For CoNi (R-3m), find the thickness of a film with (10-10) faces at which the surface energy comes to 2.306 J/m² within 0.020 J/m². Each run is a calculation with SevenNet-l3i5 in SevenNet 0.13.0. Only the following settings are available: 3.5, 4.2, 4.9 and 5.6 Å.

The first run, at 5.6 Å, gives 2.626 J/m². At the outermost setting the value was already too high. The remaining settings therefore all lie on one side, and 4.9 Å comes next, giving 2.444 J/m². Since the last step helped but fell short, 4.2 Å comes next. It gives 2.311 J/m². This is within the tolerance, so the search ends here.